For In4SbAs2P (Pmm2), the share of In replaced by Ga is varied until the lattice parameter c comes within 0.02 Å of 5.81 Å, with each setting calculated in VASP 6.6.1 at the PBEsol level. Runs are possible at the following settings only: 0, 25, 50, 75 and 100 %.

At 25 %, a value of 6.03 Å is obtained in the first run. Because a single run gives no indication of how the setting should be changed to lower the value, a second run is performed at 0 %. The result is 6.13 Å. A straight line through the last two runs reaches the target at about 80 %. The nearest available setting, 75 %, is used next and gives 5.82 Å. The target is thereby met within the tolerance, so no further runs are made.